We search 8 crystals of space group Cmmm for a band gap of 3.973 eV, within 0.100 eV, calculating one candidate after another with rSCAN as implemented in GPAW 26.7.0. Earlier calculations give the volume per atom of each candidate, as listed below.

\begin{tabular}{lr}
\hline
candidate & volume per atom (Å³) \\
\hline
TiMo & 15.77 \\
Lu2CoRu5B4 & 12.49 \\
SiGeO4 & 8.56 \\
SnSiO4 & 9.83 \\
HfSnO4 & 12.28 \\
TaGa & 16.40 \\
HfGeO4 & 10.94 \\
GeSnO4 & 10.60 \\
\hline
\end{tabular}

Earlier work on crystals of space group Cmmm suggests a helpful rule for them: where the volume per atom is larger, the band gap is mostly smaller. This guides the choice. Our first calculation, for TiMo, yields 0.000 eV. Since the result is below the target, the next candidate should have a smaller volume per atom. We pick SiGeO4 (8.56 Å³), which gives 3.904 eV. That settles it: this is the crystal the search set out to find.